We searched 12 crystals that contain indium for a crystal whose Debye temperature equals 573 K to within 10 K, calculating one candidate at a time with r2SCAN in VASP 6.6.1. Earlier calculations had given the mean nearest-neighbour distance of every candidate. These values are collected in the following table.

```json
[
  {"candidate": "AlGaInN3 (P6_3mc)", "mean nearest-neighbour distance (Å)": 1.944},
  {"candidate": "Al2InSi3C3N3 (P31m)", "mean nearest-neighbour distance (Å)": 1.863},
  {"candidate": "InSbTe2 (R-3m)", "mean nearest-neighbour distance (Å)": 3.152},
  {"candidate": "Al2In2SbAs3 (Pm)", "mean nearest-neighbour distance (Å)": 2.525},
  {"candidate": "La3In (Cu3Au type)", "mean nearest-neighbour distance (Å)": 3.590},
  {"candidate": "TaNbIn2O8 (P2)", "mean nearest-neighbour distance (Å)": 1.961},
  {"candidate": "InNiSb (half-Heusler)", "mean nearest-neighbour distance (Å)": 2.695},
  {"candidate": "In2BiP (P-4m2)", "mean nearest-neighbour distance (Å)": 2.686},
  {"candidate": "In4AsN3 (P-43m)", "mean nearest-neighbour distance (Å)": 2.260},
  {"candidate": "InPd (CsCl type)", "mean nearest-neighbour distance (Å)": 2.834},
  {"candidate": "In4AsP3 (Pm)", "mean nearest-neighbour distance (Å)": 2.566},
  {"candidate": "InBSbP (R3m)", "mean nearest-neighbour distance (Å)": 2.198}
]
```

Earlier results for crystals that contain indium had shown a tendency for those with a larger mean nearest-neighbour distance to have a lower Debye temperature, and the search made use of this.

1. For Al2InSi3C3N3, the first crystal calculated, the result was 861 K.
2. The next candidate, In4AsP3, was chosen for its larger mean nearest-neighbour distance of 2.566 Å, because the previous value was too high. It gave 287 K.
3. A straight line through the last two results placed the target at a mean nearest-neighbour distance of about 2.216 Å. Of the remaining candidates, InBSbP came closest (2.198 Å) and gave 361 K.
4. Since the value fell short of the target, the next candidate had a smaller mean nearest-neighbour distance. This was AlGaInN3 (1.944 Å), which gave 570 K.

This crystal met the requirement, and the search ended after four runs.